For GeSnTeSe (Pmn2_1), the biaxial strain in the (010) plane is varied until the in-plane stress is -2.93 GPa within 0.20 GPa. Each run is a rev-vdW-DF2 calculation in VASP. Calculations are available at -3, -1.5, +1.5 and +3 % and at no other settings.

Run one is at +3 % and gives 2.08 GPa.
Next run: +1.5 %, chosen because the value is too high and more stretching needs more tensile stress. It gives 1.14 GPa.
Not far enough yet. The next run, further along at -1.5 %, gives -1.31 GPa.
The last two runs give a linear estimate of about -3.5 %. Nearest available: -3 %, with -2.79 GPa.
The search ends with this run, as the result lies within the tolerance.